Our task is to find, among 9 zinc-doped crystals, a crystal whose maximum gap near the Fermi level equals 0.9 eV within 0.1 eV. Calculations with PBEsol in VASP are carried out for one candidate at a time. For each candidate, the distance to the site's neighbours has already been calculated. The table gives these values.

```
candidate    crystal structure                             defect  mean distance to neighbours (Å)
GaAlP2                    P3m1         Zn-doped, cell of 36 atoms                            2.340
Cd4Se3S                    R3m         Zn-doped, cell of 32 atoms                            2.427
Al2CdSe4              I4_1/amd         Zn-doped, cell of 28 atoms                            2.473
AlGaO3                    C2/m         Zn-doped, cell of 30 atoms                            2.071
Al2Ga3As2P3                R3m         Zn-doped, cell of 30 atoms                            2.407
Al5InSb6                  C222         Zn-doped, cell of 24 atoms                            2.623
InGeSbTe4                    –  Zn-doped, sheet, cell of 28 atoms                            3.171
GaAl3N4                   P3m1         Zn-doped, cell of 32 atoms                            1.988
NaGaSi2O6                 C2/c         Zn-doped, cell of 40 atoms                            2.065
```

Since earlier results for zinc-doped crystals show that a larger distance to the site's neighbours mostly accompanies a smaller maximum gap near the Fermi level, we let the distance to the site's neighbours guide the choice.

1. We begin with Zn-doped Cd4Se3S, for which the calculation gives 0.5 eV.
2. The result falls short of the target. We therefore turn to Zn-doped GaAlP2, whose distance to the site's neighbours is smaller at 2.340 Å, and obtain 1.3 eV.
3. From a linear estimate based on the last two results, the target should lie at a distance to the site's neighbours of about 2.383 Å. The nearest candidate left is Zn-doped Al2Ga3As2P3 (2.407 Å), which gives 0.9 eV.

The value is within the tolerance of the target, and this crystal is the one sought.